An effective hole mass of 1.885 mₑ, within 0.080 mₑ, is the target for a search among 10 crystals that contain lithium. The calculations use PBEsol in GPAW, one candidate after another. All structures come from an earlier relaxation with PBE.

The following table lists the band gap for every candidate, taken from earlier calculations.

```
candidate	structure	band gap (eV)
LiBS2	I-42d	2.345
Li2TaNbO6	Amm2	3.328
Li2CuTeS3I	Cm	0.987
Li2NbBiO6	R-3	1.291
Li3PSe2S2	Fmm2	1.773
Li2TiWO6	R3	2.886
Ba2NaLiAs2	P-62m	0.629
Ba2NaLiBi2	P-62m	0.394
KLi6BiO6	R-3m	1.518
Li2Cu2SnS4	I-42m	0.303
```

The search is guided by a trend seen in earlier results for crystals that contain lithium: where the band gap is larger, the effective hole mass is mostly larger as well. Starting with Ba2NaLiAs2, the result is 0.244 mₑ. Since the value lies below the target, Li3PSe2S2 is chosen next for its larger band gap of 1.773 eV. It yields 1.520 mₑ. The last two results, joined by a straight line, call for a band gap near 2.100 eV. Among those left, LiBS2 (2.345 eV) is closest. It gives 0.479 mₑ. For LiBS2, the result moved the wrong way. The band gap is therefore not the only guide. To raise the result, a crystal with a larger band gap is taken: Li2TaNbO6 (3.328 eV). Its result is 3.228 mₑ. By a linear estimate, the target lies at a band gap of about 2.848 eV. The next candidate is Li2TiWO6, nearest at 2.886 eV, with a result of 1.881 mₑ. This is the crystal that was looked for, and the search stops here.